The question for TiAlIrRu (P4mm) is at which biaxial strain in the (110) plane its mean nearest-neighbour distance reaches 2.615 Å, within 0.001 Å. We answer it with r2SCAN calculations in GPAW 26.7.0. The settings available for runs are 0, +1.2, +2.4 and +3.6 %, and only those.

The first run, at +3.6 %, gives 2.598 Å.
The starting run used an end-of-range setting, and the result undershot. Only one side is left to try, so +1.2 % comes next, with a result of 2.610 Å.
The straight line through the two most recent runs hits the target around +0.2 %. At 0 %, the nearest available setting, we get 2.616 Å.
The search ends here, since this is within the tolerance. Total: three runs.